The aim was to find which of 10 crystals of four elements had a minimum direct gap of 1.4 eV, within 0.1 eV. The minimum direct gap was calculated with PBEsol in GPAW for one candidate at a time.

The table below gives the formation energy of every candidate, as known from previous calculations.

<table>
<tr><th>candidate</th><th>structure</th><th>formation energy (eV/atom)</th></tr>
<tr><td>SrAgTeF</td><td>P4/nmm</td><td>−1.942</td></tr>
<tr><td>NaLaTi2O6</td><td>P4/mmm</td><td>−3.112</td></tr>
<tr><td>KInPI</td><td>R3m</td><td>−0.644</td></tr>
<tr><td>TaCu3As2I2</td><td>Cmm2</td><td>−0.082</td></tr>
<tr><td>In2CdGeP4</td><td>I-42m</td><td>−0.158</td></tr>
<tr><td>ZrHf2TiO8</td><td>Amm2</td><td>−3.363</td></tr>
<tr><td>Sc4Cu4Se7S</td><td>Imm2</td><td>−0.970</td></tr>
<tr><td>Zn3CdSn2O8</td><td>Imm2</td><td>−1.523</td></tr>
<tr><td>ZrHf2SnSe8</td><td>I-42m</td><td>−0.915</td></tr>
<tr><td>CdSnTeS</td><td>P3m1</td><td>−0.270</td></tr>
</table>

In earlier results for crystals of four elements, crystals whose formation energy was higher mostly had a smaller minimum direct gap. Candidates were chosen with this in mind.

The first calculation, for Zn3CdSn2O8, yielded 0.7 eV.

To raise the result, a candidate with a lower formation energy was selected, namely NaLaTi2O6 (−3.112 eV/atom). It gave 2.2 eV.

A straight line through the last two results put the target at a formation energy of about −2.265 eV/atom. Of the candidates left, SrAgTeF came nearest, at −1.942 eV/atom, and it gave 1.3 eV.

With this result the search was complete, as the crystal met the target.